### Selecting, from crystals that contain thallium, a crystal of given minimum direct gap

Among 8 crystals that contain thallium, one with a minimum direct gap of 4.47 eV within 0.06 eV is sought. Candidates are calculated one after the other with PW91 using GPAW 26.7.0. Prior to these calculations, the crystal structures were relaxed with PBE.

The mean atomic mass of each candidate is already known and is listed in the following table.

```
candidate    structure  mean atomic mass (u)
GaTlSe2           I222                108.01
Tl2SnPbICl5       Pmmm                103.88
TlAgTe            Pnma                146.62
Tl3PBr6          Fm-3m                112.35
TlAsF6             R-3                 49.16
TlReS4        I4_1/amd                 86.47
ScTlS2        P6_3/mmc                 78.36
NbTl3Se4         I-43m                127.74
```

For crystals that contain thallium, previous results suggest that the mean atomic mass and the minimum direct gap tend to move in opposite directions: those with a higher mean atomic mass mostly have a smaller minimum direct gap. This serves as a guide in the present search. The search begins with TlAgTe, for which the calculation gives 0.66 eV. This value is too low, so a crystal with a lower mean atomic mass is considered next: TlAsF6, whose mean atomic mass is 49.16 u. It gives 4.45 eV. This crystal is therefore the one that was sought, and the search ends after two runs.